The task is to find the biaxial strain in the (001) plane at which BiSbTe3 (P2_1/m) has a volume per atom of 32.547 Å³, to within 0.020 Å³. The calculations use MACE-MPA-0+D3(BJ) in MACE. Only the settings -1, -0.5, 0, +0.5 and +1 % are available for runs.

The search begins at 0 %, with a result of 32.817 Å³.

The value so far is too high. Since stretching a crystal usually gives it more volume, the next run uses −0.5 %. It gives 32.686 Å³.

A straight line through the last two points hits the target at about −1.03 %. At −1 %, the closest available, we obtain 32.551 Å³.

This meets the target of 32.547 Å³ within the tolerance, and the search stops.